The task is set for MgZn3O4 (Cm). At which biaxial strain in the (001) plane does its volume per atom come to 11.986 Å³, within 0.020 Å³? Calculations with rigid-ion Morse in LAMMPS 22 Jul 2025 are used to answer this. Available settings: 0, +1.5, +3 and +4.5 %. No other settings can be run.

The starting point is 0 %. There, 11.735 Å³ is found. The present value is too low. The side to search is set by a known relation: stretching a crystal usually gives it more volume. Accordingly +1.5 % is used. It yields 11.867 Å³.

The target is placed at about +2.9 % by a straight line through the last two runs. The run at +3 %, the nearest setting, gives 11.979 Å³. This lies within the tolerance of the target. The search is finished after three runs.